The target is a band gap of 1.33 eV for NaBiS2 (R-3m), within 0.01 eV. We calculate with PBEsol in VASP 6.6.1 to locate the biaxial strain in the (0001) plane that gives it. Runs are available at -1.6, -0.8, 0, +0.8 and +1.6 % and at no other setting.

A first calculation at -1.6 % gives 1.49 eV. The opening run at the edge of the range returns a value above the target. That leaves settings on one side only, and 0 % comes next, with a result of 1.39 eV. Drawing a straight line through the last two results places the target near +0.96 %. We take +0.8 %, the nearest setting we can use, and obtain 1.33 eV. This falls inside the tolerance, and no further run is needed.